**Search over pressure for a target mean nearest-neighbour distance of TiSiC2 (Cm)**

For TiSiC2 (Cm), the pressure is varied until the mean nearest-neighbour distance comes to 1.9123 Å within 0.0010 Å. Method: PBE, program: the unnamed code. Calculations can be carried out at 0, 2, 4 and 6 GPa and at no other settings.

A first run at 0 GPa gives 1.9313 Å. The value so far is too high. Since pressure usually brings the atoms closer together, the next setting was taken on the side this indicates: 4 GPa, which gave 1.9182 Å. The last two runs, joined by a straight line, put the target near 5.8 GPa. At 6 GPa, the nearest available setting, 1.9121 Å is obtained. The result lies within the tolerance of the target, so the search was ended after three runs.

The runs described above are tabulated below in order of execution.

| pressure (GPa) | mean nearest-neighbour distance (Å) |
|---|---|
| 0 | 1.9313 |
| 4 | 1.9182 |
| 6 | 1.9121 |